To find which of 12 films that contain aluminium reaches a minimum direct gap of 2.0 eV (within 0.1 eV), candidates were run one by one with PBEsol in VASP 6.6.1.

Known values of the mean nearest-neighbour distance, from earlier calculations, are as follows.

```
candidate           crystal structure                    film  mean nearest-neighbour distance (Å)
NaAlSi(100)                    P4/nmm                   4.1 Å                                2.593
Al3Ga2Sb5(100)                   Imm2                   4.4 Å                                2.614
Al2Ga2InSb5(11-20)                R3m                   4.4 Å                                2.635
AlGa2In2P5(010)                  Imm2                   4.0 Å                                2.336
GaAlAs2(100)                   Pmn2_1                   8.0 Å                                2.436
Al5InAs6(010)                      Cm                   6.1 Å                                2.465
AlGa2P3(100)                    I-4m2                   7.7 Å                                2.332
Al3InO6(0001)                       –  9 Å, In at the surface                                1.837
AlGa2AsP2(010)                   Imm2                   7.8 Å                                2.354
AlSb(11-20)                  wurtzite                  13.0 Å                                2.652
Al4SbAs2P(010)                     Cm                   4.1 Å                                2.390
Al2O3(0001)                      R-3c                  10.9 Å                                1.808
```

For films that contain aluminium, earlier results link a larger mean nearest-neighbour distance to a smaller minimum direct gap in most cases. The choice of candidates follows that trend. The first candidate is AlGa2In2P5(010), and its minimum direct gap comes out as 1.6 eV. Next, AlGa2P3(100), picked for its smaller mean nearest-neighbour distance of 2.332 Å because the last value was too low. It returns 1.7 eV. With the result too low, the search moves to Al3InO6(0001), whose mean nearest-neighbour distance is 1.837 Å, a smaller value. It yields 2.0 eV. This is the crystal the search was looking for, so it ends here.